**Which share of Cl replaced by S gives CaCl2 (Pnnm) the lattice parameter b we want?**

The task is to find the share of Cl replaced by S at which CaCl2 (Pnnm) has a lattice parameter b of 6.5268 Å, within 0.0060 Å. I use PBEsol in VASP 6.6.1 for the calculations. You can choose among 0, 6.25, 12.5 and 25 %, since these are the settings at which runs can be done.

I start at 6.25 % and get 6.4380 Å.

Too low, but from one point I do not know which way to move. A second run at 12.5 % gives 6.4656 Å.

By a straight line through the two most recent points, the target lies at about 26.4 %. At 25 %, the closest setting I can use, I get 6.5290 Å.

Close enough: the search finishes here, after three runs in total.

Here are all of these runs in one table, in the order I carried them out.

| share replaced (%) | b (Å) |
|---|---|
| 6.25 | 6.4380 |
| 12.5 | 6.4656 |
| 25 | 6.5290 |